# Tuning the maximum zone-centre phonon frequency without LO shift of CaCd2As2 (P-3m1) by varying the biaxial strain in the (0001) plane

Goal: the biaxial strain in the (0001) plane at which CaCd2As2 (P-3m1) has a maximum zone-centre phonon frequency without LO shift of 183.1 cm⁻¹, within 0.6 cm⁻¹. Calculations with WC in SIESTA 5.4.2. Runs are possible only at -1.5, 0, +1.5 and +3 %.

Start at 0 %, giving 192.6 cm⁻¹. Too high. A second run at +3 % shows which way to go. It gives 183.1 cm⁻¹. +3 % meets the target: 183.1 cm⁻¹, against 183.1 cm⁻¹, after two runs.